### Finding the share of As replaced by P that gives AlGa4Sb3As2 (Cm) a chosen volume per atom

We look for the share of As replaced by P that brings the volume per atom of AlGa4Sb3As2 (Cm) to 27.332 Å³, allowing a tolerance of 0.070 Å³. The calculations use PBE in the unnamed plane-wave code. Since calculations could be done at 0, 25, 50, 75 and 100 % only, the question must be answered among these values.

The first run, at 50 %, gives 26.619 Å³. The result lies below the target, and the direction is not yet known, so we add a run at 100 %. It gives 25.955 Å³. This went the wrong way, and the next run is therefore at 0 %, on the opposite side, giving 27.320 Å³. Since this is within the tolerance of the target value, the search is complete after three runs.